Using r2SCAN in VASP, we look for the share of P replaced by As that brings the extinction coefficient at 589 nm of MgP4 (P2_1/c) to 0.712, with a tolerance of 0.020. The available settings are limited to 0, 12.5, 50, 75 and 100 %.

Starting at 50 %, the result is 0.459. The result falls short of the target, but one point alone gives no direction. A second run at 100 % yields 0.715. The result falls within the tolerance, so the search is finished after two runs. Between the runs, the value would pass exactly 0.712 at about 99.4 %, judging by interpolation.